The question is which of 14 crystals of space group P6_3/mmc that contain carbon has a shear modulus of 110 GPa, within 4 GPa. The shear modulus is calculated one candidate at a time with PET-OMAD-S in UPET.

The candidates and their formation energies, known from earlier calculations, are shown in the table below.

```
candidate  formation energy (eV/atom)
LiGaC                           0.236
Ti3SiC2                        -0.930
Ta3SiC2                        -0.631
Hf4AlC3                        -0.882
GaCN2                           0.133
Ti3Al3C5                       -0.515
Nb2AsC                         -0.732
TaC                            -0.468
Ta2PC                          -0.839
LiAlC                           0.084
SiGe3C2                         0.856
Ti2Al3C4                       -0.435
V4InC3                         -0.516
AlCN2                          -0.258
```

Earlier results indicate a rule for crystals of space group P6_3/mmc that contain carbon. Those with a higher formation energy mostly show a lower shear modulus. The search relies on this rule.

First, Nb2AsC is calculated. The result is 117 GPa. This is too high. A crystal with a higher formation energy is next: Ta3SiC2, with -0.631 eV/atom. It gives 109 GPa. This crystal fulfils the target of 110 GPa. The search is complete.